At which pressure does the lattice parameter b of Al7Cu (C2/m) reach 5.4515 Å, within 0.0040 Å? Calculations with EAM in LAMMPS 22 Jul 2025 answer this. The choice is limited to 0, 1.5, 3 and 6 GPa, since runs are possible only there.

The search starts at 0 GPa, which gives 5.4730 Å. The value so far is too high. Since pressure usually shortens the lattice parameters, the next setting is 3 GPa, which gives 5.4333 Å.

Through the last two results, a straight line meets the target at about 1.6 GPa, so the next run is at 1.5 GPa. It gives 5.4521 Å. That lies close enough to the target of 5.4515 Å, and the search stops here.

Below, each run appears in the order in which it was made.

\begin{tabular}{lr}
\hline
pressure (GPa) & b (Å) \\
\hline
0 & 5.4730 \\
3 & 5.4333 \\
1.5 & 5.4521 \\
\hline
\end{tabular}